Among 11 crystals that contain bismuth, one with a formation energy of −0.603 eV/atom is sought, within 0.070 eV/atom. The formation energy comes from r2SCAN runs in GPAW, one candidate after the other.

Candidates with their known mean atomic mass:

| candidate | structure | mean atomic mass (u) |
|---|---|---|
| SnBi2Se4 | I-4m2 | 121.79 |
| K3BiCl6 | Fm-3m | 53.90 |
| BiSI | Pnma | 122.65 |
| MnFeBi2O6 | R-3 | 62.47 |
| CdBi2 | I4_122 | 176.79 |
| KZnBi | P4/nmm | 104.49 |
| Bi4Se4IBr3 | Pm | 126.53 |
| AlBiO3 | R3m | 56.79 |
| Bi3As5Te6 | Pm | 126.22 |
| CuGeBiSe | R3m | 106.03 |
| AuPdBi8 | C222 | 197.52 |

Earlier results for crystals that contain bismuth show that those with a higher mean atomic mass mostly have a higher formation energy. This guides the choice of candidate.

Starting with CdBi2 gives 0.049 eV/atom.

That is too high, so the next candidate has a lower mean atomic mass: Bi4Se4IBr3, at 126.53 u. It gives −0.658 eV/atom.

A match. Search finished after two runs.